# Formation energy across crystals of three elements: locating a match

Here 16 crystals of three elements are searched for a formation energy of -1.5235 eV/atom, within 0.1000 eV/atom. LDA runs in ABINIT take them one after another.

The volume per atom of every candidate is known from earlier calculations and listed below.

| candidate | volume per atom (Å³) |
|---|---|
| ZrCoAs (half-Heusler) | 15.6 |
| Al2InN3 (I-4m2) | 11.6 |
| GaAlN2 (P3m1) | 10.6 |
| CdGeO3 (R-3) | 11.0 |
| In3P2N (I-4m2) | 21.0 |
| CaAuP (half-Heusler) | 20.7 |
| InCuTe2 (I-42d) | 28.6 |
| ZrVC2 (P4/mmm) | 10.6 |
| YScO3 (R3c) | 12.2 |
| YInCu2 (Heusler) | 16.8 |
| KNbO3 (R3m) | 12.4 |
| HfTiC2 (P4/mmm) | 10.9 |
| BaMoO4 (I4_1/a) | 15.7 |
| ZrCoBi (half-Heusler) | 18.8 |
| LiAlSi (half-Heusler) | 16.6 |
| BaCu2O2 (I4_1/amd) | 15.5 |

In earlier results on crystals of three elements, volumes per atom and formation energies mostly rise together: a larger volume per atom, a higher formation energy. That guides the choice.

Starting with In3P2N gives -0.0890 eV/atom. The last result is above the target, so the search moves to a smaller volume per atom. BaCu2O2, with 15.5 Å³, gives -1.5180 eV/atom. With this result, the crystal sought is identified.